### Searching crystals that contain phosphorus for a wanted estimated Vickers hardness

The task: find, among 10 crystals that contain phosphorus, one with an estimated Vickers hardness of 6.10 GPa, to within 0.04 GPa. Each candidate is calculated separately with PET-OMAD-S in UPET 0.3.1. Here is the formation energy for each candidate, taken from earlier calculations.

```
candidate      structure  formation energy (eV/atom)
Al2SbP             P-4m2                       -0.28
Al4AsP3            P-43m                       -0.53
Al5GaPN5            P3m1                       -1.13
Al3InP4              R3m                       -0.46
Al3As2P             Imm2                       -0.47
Al3AsP2             P3m1                       -0.52
Al3Ga3Sb2P4           Cm                       -0.34
In4SbAs2P             Cm                       -0.15
Al3Ga2InAs3P3         P1                       -0.38
Al5InAsP5             R3                       -0.48
```

Earlier results for crystals that contain phosphorus show that a higher formation energy mostly goes with a lower estimated Vickers hardness. This guides the choice.

The first candidate is Al3InP4. Its estimated Vickers hardness comes out at 5.68 GPa. The result is below the target. Next: a crystal with a lower formation energy, namely Al3AsP2 (-0.52 eV/atom). Result: 6.02 GPa. A straight line through the last two results reaches the target at a formation energy near -0.53 eV/atom. The closest candidate still left is Al4AsP3 (-0.53 eV/atom), which gives 6.12 GPa. This is the crystal we wanted. It took three runs.